### Selecting from crystals that contain zirconium by mean nearest-neighbour distance

Out of 9 crystals that contain zirconium, one with a mean nearest-neighbour distance of 2.71 Å is sought, within 0.03 Å. Each candidate is calculated in turn with RPBE in SIESTA 5.4.2. The mean atomic mass of every candidate is known beforehand:

| candidate | mean atomic mass (u) |
|---|---|
| ZrO2 (P4_2/mnm) | 41 |
| ZrTiSi2O8 (P3) | 27 |
| Ba2SrZr3O9 (P-3m1) | 52 |
| Zr2Cu (I4/mmm) | 82 |
| ZrTiNi2 (Heusler) | 64 |
| ZrHfO4 (I4_1/a) | 56 |
| LiScZrHfO6 (I-4) | 42 |
| ZrCoF6 (Fm-3m) | 33 |
| Zr3Mo2Si3 (P6_3/mcm) | 69 |

In crystals that contain zirconium, as earlier results show, the mean nearest-neighbour distance mostly rises with the mean atomic mass: a higher mean atomic mass goes with a larger mean nearest-neighbour distance. This guides the search. The search starts with LiScZrHfO6, which gives 2.15 Å. Too low. The search moves to a higher mean atomic mass and takes Zr3Mo2Si3 (69 u). Its result is 2.70 Å. This is the crystal the search was aiming for.